The biaxial strain in the (0001) plane is varied until the mean nearest-neighbour distance of MgS (P3m1), calculated with PET-OMat-S+D3(BJ) in UPET, lies within 0.0009 Å of 2.4248 Å. Calculations are available only at -1, 0, +1 and +2 %.

At 0 %, the first run gives 2.4347 Å.
So far the result is too high, and stretching a crystal usually moves its atoms apart. The search therefore continues with -1 %, giving 2.4252 Å.
That lies close enough to the target of 2.4248 Å, and the search stops here.